Which of 12 crystals of two elements reaches an elastic constant C11 of 356.5 GPa, within 10.0 GPa? Candidates are calculated one after another with r2SCAN+rVV10 in VASP. For each candidate, the mean nearest-neighbour distance is available from earlier calculations. The values are as follows.

| candidate | mean nearest-neighbour distance (Å) |
|---|---|
| PtSe2 (CdI2 type) | 2.52 |
| MnPt3 (Cu3Au type) | 2.76 |
| Ni3Si (Cu3Au type) | 2.45 |
| AlSb (zinc blende) | 2.67 |
| Cu2O (Pn-3m) | 1.84 |
| CsH (rock salt) | 3.15 |
| YSb (rock salt) | 3.10 |
| ScN (rock salt) | 2.25 |
| GaN (P-6m2) | 1.85 |
| CdPt3 (Cu3Au type) | 2.83 |
| WO3 (P4/nmm) | 1.82 |
| ScTe (NiAs type) | 2.94 |

The choice is guided by earlier results for crystals of two elements: where the mean nearest-neighbour distance is larger, the elastic constant C11 is mostly lower.

1. Starting with MnPt3, the calculated elastic constant C11 is 335.1 GPa.
2. AlSb follows, chosen for its smaller mean nearest-neighbour distance of 2.67 Å. Result: 86.9 GPa.
3. AlSb does not follow the rule of thumb. Its result moved away from the target, so mean nearest-neighbour distance alone does not decide. To raise the value, WO3 (mean nearest-neighbour distance 1.82 Å, so smaller) is tried: 358.6 GPa.

This is close enough to 356.5 GPa. The crystal sought has been found after three runs.